Using PBEsol in ABINIT, we search for the strain along [001] under uniaxial stress at which the volume per atom of PbGeO3 (cubic perovskite) comes to 11.255 Å³, allowing a deviation of 0.008 Å³. The calculations cover only the settings -2, -1, 0, +1 and +2 %.

We start the search at +2 %, which gives 11.423 Å³. The value so far is too high. Since stretching a crystal usually gives it more volume, the next run moves to +1 %, which gives 11.377 Å³. A straight line through the last two runs reaches the target at about −1.7 %. The nearest available setting is −2 %, and it gives 11.253 Å³. This meets the target 11.255 Å³ within the tolerance and ends the search after three runs.